## Screening films that contain cadmium by ionisation energy

Task: find, among 10 films that contain cadmium, a crystal whose ionisation energy is 4.114 eV (tolerance 0.100 eV). Method: PBE, program: VASP 6.6.1, one candidate per run.

Previous calculations provide the mean nearest-neighbour distance of all candidates. They are collected in the following table.

| candidate | crystal structure | film | mean nearest-neighbour distance (Å) |
|---|---|---|---|
| MnCdS2(11-20) | R3m | 8.2 Å | 2.40 |
| CdO(110) | zinc blende | 10.9 Å | 2.18 |
| BaCd2Sb2(11-20) | P-3m1 | 4.9 Å | 2.98 |
| CdF2(111) | fluorite | 15.9 Å | 2.38 |
| BaCd2BiSb(11-20) | P3m1 | 9.9 Å | 3.03 |
| CdMoSnO6(11-20) | P312 | 10.7 Å | 1.93 |
| Cd5Se4S(11-20) | R3m | 4.3 Å | 2.57 |
| Zn2Cd3TeSe4(010) | Cm | 6.5 Å | 2.54 |
| MnCdTe2(11-20) | P-3m1 | 8.5 Å | 2.87 |
| MgZnCdTe3(11-20) | P3m1 | 9.1 Å | 2.72 |

Within films that contain cadmium, earlier results show that candidates with a larger mean nearest-neighbour distance mostly have a lower ionisation energy. The next candidate is chosen accordingly. The first candidate is CdO(110). Its ionisation energy comes out at 5.723 eV. Too high. Next is a crystal with a larger mean nearest-neighbour distance, namely Zn2Cd3TeSe4(010) (2.54 Å), which gives 5.574 eV. Too high, so a larger mean nearest-neighbour distance is chosen: MnCdTe2(11-20), at 2.87 Å. Result: 5.046 eV. To lower the result, BaCd2BiSb(11-20) is taken next, with a larger mean nearest-neighbour distance of 3.03 Å. It gives 3.702 eV. The linear estimate from the last two results is a mean nearest-neighbour distance of about 2.98 Å. The closest remaining candidate is BaCd2Sb2(11-20), at 2.98 Å, which gives 4.137 eV. The result is within the tolerance, so this is the crystal that was looked for.